Objective: a band gap of 0.48 eV ± 0.02 eV among 10 crystals that contain antimony. Method: r2SCAN+rVV10 in the unnamed code, one candidate per run. The table below gives the mean atomic mass of every candidate, known in advance.

```
candidate     structure  mean atomic mass (u)
InSb              Fm-3m                118.29
CoSb3      skutterudite                106.05
Ge2Sb2Te5            Cm                114.09
BaPtSb            P-6m2                151.39
Sb2Te3      tetradymite                125.26
AgSbTe2            R-3m                121.21
CoSb          NiAs type                 90.35
GeSb4Te7          P-3m1                121.07
GaSb        zinc blende                 95.74
Sb2O3             Fd-3m                 58.30
```

For crystals that contain antimony, earlier results link a higher mean atomic mass to a mostly smaller band gap. The next candidate is chosen on that basis.

Starting with Sb2O3, the calculated band gap is 3.40 eV. The value exceeds the target. Next is Sb2Te3, which has a higher mean atomic mass (125.26 u). Result: 0.27 eV. Linear estimate from the last two points: mean atomic mass about 120.77 u. The closest remaining candidate is GeSb4Te7, at 121.07 u, which yields 0.36 eV. Below target. The next candidate, InSb, has a lower mean atomic mass of 118.29 u and returns 0.00 eV. Contrary to the guiding rule, InSb is further from the target. Other factors besides mean atomic mass are involved, and the search goes on. Since the result is below target, CoSb3 is chosen for its lower mean atomic mass of 106.05 u. It gives 0.48 eV. This crystal meets the target, and no further candidates need to be checked.